The aim is to find the strain along [110] under uniaxial stress that gives TiAl3 (I4/mmm) a uniaxial stress of -5.6 GPa, to within 0.5 GPa. We run calculations with PBE in GPAW to find it. Only the following settings are possible for the runs: -2, -1, +1 and +2 %.

We begin with a run at +1 %. It gives 2.5 GPa. The result was too high, so the setting had to change. From physics, more stretching needs more tensile stress. This points to -2 %, which gave -5.6 GPa. That is close enough to the target of -5.6 GPa. The search stops here.